# Screening niobium-doped crystals that contain nitrogen for a target substitution energy

The target is a substitution energy of 1.279 eV, within 0.100 eV, among 13 niobium-doped crystals that contain nitrogen. The substitution energy is obtained for one candidate at a time from PBEsol calculations in VASP 6.6.1.

Earlier calculations provide the distance to the site's neighbours for each candidate, as given in the following table.

| candidate | crystal structure | defect | mean distance to neighbours (Å) |
|---|---|---|---|
| HfTiN | Cmmm | Nb-doped, cell of 24 atoms | 2.17 |
| Zr3HfN4 | Cmmm | Nb-doped, cell of 32 atoms | 2.26 |
| ZrN | NiAs type | Nb-doped, cell of 36 atoms | 2.23 |
| TaMo3N4 | P-6m2 | Nb-doped, cell of 32 atoms | 2.18 |
| TaMoN2 | P3m1 | Nb-doped, cell of 32 atoms | 2.21 |
| Zr2CN | R-3m | Nb-doped, cell of 28 atoms | 2.27 |
| TaMoN | P4/nmm | Nb-doped, cell of 24 atoms | 2.21 |
| SiGeSnN4 | Cc | Nb-doped, cell of 28 atoms | 1.96 |
| ZrTiN2 | R-3m | Nb-doped, cell of 28 atoms | 2.19 |
| Ti2CrN3 | P-3m1 | Nb-doped, cell of 24 atoms | 2.12 |
| HfTi2CN2 | P3m1 | Nb-doped, cell of 24 atoms | 2.21 |
| TaWMoN3 | P3m1 | Nb-doped, cell of 24 atoms | 2.21 |
| WMoN2 | Pmm2 | Nb-doped, cell of 32 atoms | 2.19 |

Among niobium-doped crystals that contain nitrogen, a larger distance to the site's neighbours has mostly gone with a higher substitution energy in earlier results, and the search makes use of this.

The first candidate is Nb-doped HfTi2CN2, whose substitution energy comes out as 0.968 eV.

This is too low, so a crystal with a larger distance to the site's neighbours is taken next: Nb-doped ZrN, whose distance to the site's neighbours is 2.23 Å. It gives 1.254 eV.

The result matches the target of 1.279 eV, so this is the crystal that was looked for.